## Setting the density of Li4ScNbN4 (P2/m) through adjustment of the strain along [100] under uniaxial stress

The question addressed here is which strain along [100] under uniaxial stress gives Li4ScNbN4 (P2/m) a density of 3.936 g/cm³, to within 0.006 g/cm³. Runs are carried out with PBEsol in VASP 6.6.1. Runs may be carried out at -3, -2, -1 and 0 %, and at no other settings.

Starting at -1 % yields 3.953 g/cm³.

It is known that stretching a crystal usually lowers its density. With the present value too high, the search therefore moves to 0 %, which returns 3.924 g/cm³. No setting meets the tolerance. The target of 3.936 g/cm³ lies between the results for the neighbouring settings -1 % and 0 %, but neither is close enough. The nearer is 0 %, at 3.924 g/cm³. A straight line between the two results reaches the target at about -0.4 %.